We look for the biaxial strain in the (100) plane at which NiCu3Ag2Sn2 (Pm) has an in-plane stress of -1.556 GPa, within 0.200 GPa. The runs use PBE in VASP. The available settings are -3, -1.5, +1.5 and +3 %. No other settings can be run.

Starting at -3 % yields -2.640 GPa. Because more stretching needs more tensile stress, a result that is too low calls for a move toward -1.5 %. That run gives -1.542 GPa.

That is close enough to -1.556 GPa. The search stops after two runs. An interpolation between runs puts exactly -1.556 GPa at about -1.52 %.